The search looks among 11 sheets that contain tin for one with an electron affinity of 4.225 eV ± 0.100 eV. Candidates are calculated one by one with rev-vdW-DF2 in VASP 6.6.1. Earlier calculations already provide the band gap for each candidate. These values are:

| candidate | form | band gap (eV) |
|---|---|---|
| ZrSn2S6 | single layer | 0.898 |
| SnS2 | 5 layers | 1.266 |
| Ge6Sn2Se5S3 | single layer | 1.061 |
| GeSn2Se6 | 2 layers | 0.194 |
| MnSnP2S6 | single layer | 1.109 |
| ZrSnS4 | single layer | 0.240 |
| PtSnS4 | single layer | 1.174 |
| CdSnP2S6 | 2 layers | 1.570 |
| HfSnS4 | 2 layers | 0.203 |
| GeSnS3 | single layer | 1.818 |
| Hf2SnS6 | 2 layers | 0.924 |

Within sheets that contain tin, earlier results link a larger band gap to a smaller electron affinity in most cases. Candidates are chosen with this in mind. Candidate 1, ZrSnS4, yields 6.470 eV. Since the value is above the target, the next candidate has a larger band gap: CdSnP2S6 at 1.570 eV, giving 4.244 eV. With this result the crystal in question is found, after two runs.